Among 15 films that contain sulfur, we look for one whose electron affinity is 3.033 eV, to within 0.080 eV. Each candidate is calculated in turn with r2SCAN, using VASP.

The table below lists the band gap of each candidate, as known from earlier calculations.

```
candidate         crystal structure    film  band gap (eV)
MgCdHg3S5(100)                 Imm2   6.2 Å           1.17
InAgS2(110)                   I-42d   4.2 Å           2.43
MgHg2Te2S(11-20)               P3m1   4.5 Å           2.03
PbSO3(010)                   P2_1/m  10.6 Å           3.53
NaYS2(11-20)                   R-3m   3.9 Å           3.59
GeSnSeS(11-20)                  R3m   6.0 Å           0.94
NaLuS2(11-20)                  R-3m   5.8 Å           2.18
Zn2SeS(11-20)                  P3m1   7.8 Å           2.92
Cd2SeS(10-10)                P6_3mc   3.7 Å           2.07
BeS(10-10)                 wurtzite  11.8 Å           3.98
Mg2SnS3(10-10)                P-3m1  16.4 Å           1.16
Lu4S5O(100)                      C2   4.9 Å           2.59
Pb5Se2S3(11-20)                R-3m   4.2 Å           1.94
LaSO(110)                      Cmce   8.0 Å           2.31
Pb5SeS4(100)                   C2/m  12.3 Å           1.25
```

Among films that contain sulfur, a larger band gap has mostly gone together with a smaller electron affinity in earlier results, and the search makes use of this.

1. The first candidate is NaYS2(11-20), whose electron affinity comes out as 2.263 eV.
2. Since the value is too low, the next candidate is Lu4S5O(100), with a smaller band gap of 2.59 eV. Its result is 3.002 eV.

This crystal is therefore the one we were looking for.